# A screen of crystals of space group P3m1 that contain carbon for a desired elastic constant C33

Calculations with PBEsol in the unnamed plane-wave code are used to search 15 crystals of space group P3m1 that contain carbon for one whose elastic constant C33 comes to 271.45 GPa, allowing a deviation of 10.00 GPa, with one candidate calculated at a time. Earlier calculations have already provided the formation energy for every candidate, and these values are collected below.

| candidate | formation energy (eV/atom) |
|---|---|
| Zr2HfCN2 | -1.63 |
| Ge7C | 0.34 |
| RuMoSiC | -0.02 |
| TiTaSi2C4 | -0.07 |
| NbAlPC | -0.09 |
| ZrNbCN | -1.16 |
| Ta3WC2 | -0.53 |
| AlWC2 | 0.35 |
| Zr2HfC2N | -1.32 |
| HfTi3Al2C2 | -0.73 |
| NbVC | -0.49 |
| ZrWC | -0.39 |
| Hf2VCN2 | -1.37 |
| Si11C | 0.16 |
| Ta2VWC2 | -0.49 |

Earlier results for crystals of space group P3m1 that contain carbon show that those with a higher formation energy mostly have a lower elastic constant C33, and this trend guides the choice of candidates.

1. The search opens with ZrWC, for which the elastic constant C33 comes to 423.43 GPa.
2. The result is too high, so a candidate with a higher formation energy is needed, and AlWC2, at 0.35 eV/atom, gives 275.28 GPa.

This crystal thus meets the target of 271.45 GPa, which concludes the search.